We run GPAW 26.7.0 with PBE0@PBE at several values of the thickness of a film with (001) faces until the ionisation energy of KNaTe (Pnma) lies within 0.008 eV of 4.480 eV. The crystal structures stem from an earlier relaxation with PBE. The setup permits runs at 4.7, 9.4, 14.1 and 18.8 Å. No intermediate or further settings enter the calculation.

We start at 18.8 Å and obtain 4.496 eV.

An extreme setting opens the search, and its result exceeds the target. The remaining candidates therefore all lie on one side. The protocol now runs 9.4 Å and records 4.407 eV.

With the target bracketed by 9.4 Å and 18.8 Å, we test 14.1 Å in between and find 4.477 eV.

With this result inside the tolerance around the target of 4.480 eV, the search concludes after three runs.